Which of 11 crystals of space group Pm has a minimum direct gap of 0.17 eV, within 0.04 eV? We calculate the minimum direct gap one candidate at a time with optB88-vdW in CP2K. For each candidate, the formation energy from earlier calculations is as follows.

| candidate | formation energy (eV/atom) |
|---|---|
| AlGaIn2N4 | -0.580 |
| W2Mo2Te5S3 | -0.406 |
| HfSiGe3SnN8 | -0.440 |
| GeSn3Se3S5 | -0.352 |
| Pb4TeSeS2 | -0.630 |
| HfPtSe2S2 | -1.007 |
| Hf5GeN8 | -1.601 |
| GeSn5N8 | 0.230 |
| Pb4TeSe2S | -0.581 |
| PtSn3Se3S5 | -0.435 |
| Ge3SnSe2S2 | -0.429 |

Among crystals of space group Pm, a higher formation energy has mostly gone with a smaller minimum direct gap in earlier results. We use that to guide the choice.

Our first calculation is for Hf5GeN8 and gives 1.35 eV. The result is too high, so the next formation energy should be higher. GeSn3Se3S5 has -0.352 eV/atom. It gives 0.42 eV. The value lies above the target, and GeSn5N8, whose formation energy of 0.230 eV/atom is higher, is tried next. The result is 0.18 eV. This crystal meets the requirement, which finishes the search after three runs.